## Biaxial strain in the (001) plane needed for a given band gap of Li4AlGa3O8 (P1)

The question is at which biaxial strain in the (001) plane the band gap of Li4AlGa3O8 (P1) reaches 4.328 eV, within 0.008 eV. Calculations with r2SCAN in VASP answer it. Runs are available only at -2.4, -1.2, 0, +1.2 and +2.4 %.

The first setting is −2.4 %. It gives 4.394 eV. The starting setting was the most extreme one available. Its value exceeded the target. Settings on the far side do not exist, so the search moved the other way. With 0 %, the value is 4.361 eV. A linear estimate from the last two runs puts the target near +2.4 %. The closest setting is +2.4 %, which gives 4.234 eV. Since the target is between the results at 0 % and +2.4 %, the next run is at +1.2 %. It gives 4.328 eV. The target is met at +1.2 %, with 4.328 eV.